### Search over share of Zn replaced by Mg for a chosen lattice parameter c of ZnO (wurtzite)

Which share of Zn replaced by Mg brings the lattice parameter c of ZnO (wurtzite) to 5.1664 Å, give or take 0.0100 Å? The answer comes from SevenNet-l3i5 calculations in SevenNet. No values are stored for settings other than 0, 16.7, 50, 83.3 and 100 %.

Starting at 100 % gives a value of 5.1058 Å. A first run at the edge of the range gave a value that was too low. Because settings remain on one side only, 50 % is tried next. It gives 5.2409 Å. Following a straight line through the last two points, the target should be reached near 78 %. At 83.3 %, the closest available setting, the result is 5.1678 Å. Since this lies within the tolerance of the target, no further runs are needed.